### Tuning the density of states near the Fermi level of TiW (Cmmm) through the biaxial strain in the (010) plane

The aim of this part of the work was to locate the biaxial strain in the (010) plane for which the density of states near the Fermi level of TiW (Cmmm) equals 1.41 states/eV per atom within a tolerance of 0.01 states/eV per atom. The calculations were carried out with PBE in VASP 6.6.1. Since runs are possible only at -0.8, 0, +0.8 and +1.6 %, the answer is restricted to these values.

An initial calculation at +0.8 % yields 1.43 states/eV per atom.
Being too high, this result called for a second run to establish the direction of change. At 0 %, we obtain 1.40 states/eV per atom.
This value lies within the tolerance, so the search was complete after two runs.